# A target formation energy: choosing among crystals of two elements

The task: among 16 crystals of two elements, find one with a formation energy of -2.871 eV/atom, within 0.200 eV/atom. Each candidate takes a vdW-DF calculation in SIESTA, run one after another.

From earlier calculations we already know the volume per atom for each candidate:

| candidate | volume per atom (Å³) |
|---|---|
| LiAg (CsCl type) | 16.66 |
| LiMg (CsCl type) | 20.60 |
| LaAu (Cmcm) | 29.22 |
| CaF2 (rutile) | 16.57 |
| Si3N4 (P6_3/m) | 10.86 |
| TaCo (CsCl type) | 15.03 |
| CaMg3 (Fm-3m) | 26.43 |
| LaMg3 (Fm-3m) | 27.08 |
| AlCu (R-3m) | 14.58 |
| FeSe (rock salt) | 19.09 |
| ZrSi2 (Cmcm) | 17.67 |
| ZnO (zinc blende) | 12.87 |
| ReO2 (rutile) | 11.25 |
| MgO (rock salt) | 9.98 |
| CaF2 (Pmc2_1) | 14.85 |
| MgZn2 (cubic Laves) | 16.92 |

For crystals of two elements, earlier results suggest that the formation energy is mostly higher when the volume per atom is larger. We let this guide the search.

1. The first candidate is TaCo, with a formation energy of -0.115 eV/atom.
2. Too high. We pick a crystal with a smaller volume per atom, MgO (9.98 Å³), and get -2.947 eV/atom.

That is close enough to the target of -2.871 eV/atom, so this crystal is the answer.